Target: a volume per atom of 15.580 Å³ for InCuAgIr (Pmmm), within 0.020 Å³, reached by adjusting the biaxial strain in the (001) plane. Method: r2SCAN, in GPAW. The possible settings for a run are limited to -2.25, -1.5, -0.75 and 0 %, so the answer has to be found among these values.

A first calculation at 0 % returns 15.682 Å³. So far the result is too high. It is known that stretching a crystal usually gives it more volume. The search therefore continues with -1.5 %, and the calculation returns 15.467 Å³.

A linear estimate from the last two points puts the target near -0.71 %, so the run is made at -0.75 %, the closest setting available, and gives 15.575 Å³. With this the target of 15.580 Å³ is met within the tolerance, and the search is complete.